For a set of 12 crystals of space group P6_3/mmc, the task is to find one with a net spin moment per atom of 1.155 μB, within 0.030 μB. Candidates are calculated one by one with PBE in VASP.

For each candidate, the mean nearest-neighbour distance was already available from earlier calculations:

| candidate | mean nearest-neighbour distance (Å) |
|---|---|
| EuCuP | 2.5969 |
| VHI | 2.1127 |
| TiHI | 2.1538 |
| K3Mo2Cl9 | 2.6343 |
| InCoCu | 2.5717 |
| BaSrMn2O6 | 2.1024 |
| Fe3Se2S | 2.4270 |
| RbVF3 | 2.2828 |
| Zr2Ti | 2.9506 |
| Ce3Al | 3.0271 |
| Ti2Ag | 2.7302 |
| TiCuBi | 2.7900 |

The next candidate was chosen using a trend from earlier results for crystals of space group P6_3/mmc: a larger mean nearest-neighbour distance mostly goes with a smaller net spin moment per atom. Ti2Ag is calculated first, with a result of 0.582 μB. Since the value is too low, the next candidate is Fe3Se2S, with a smaller mean nearest-neighbour distance of 2.4270 Å. Its result is 1.174 μB. The search stopped here, since this crystal gives the required value within the tolerance.